This section concerns the biaxial strain in the (0001) plane needed for the density of GeSiC2 (P3m1) to reach 4.765 g/cm³, within a tolerance of 0.010 g/cm³. I ran PET-OMat-S+D3(BJ) calculations in UPET at successive settings. Calculations can be carried out only at the following settings: -1, 0, +1 and +2 %.

The first run, at +2 %, gave 4.509 g/cm³.

Given that stretching a crystal usually lowers its density, and that the value so far was too low, the appropriate next setting was 0 %. At this setting I found 4.675 g/cm³.

A straight line through the last two runs reaches the target at about -1.1 %. The nearest available setting is -1 %, which gave 4.759 g/cm³.

With this value inside the tolerance, I stopped the search after three runs in total.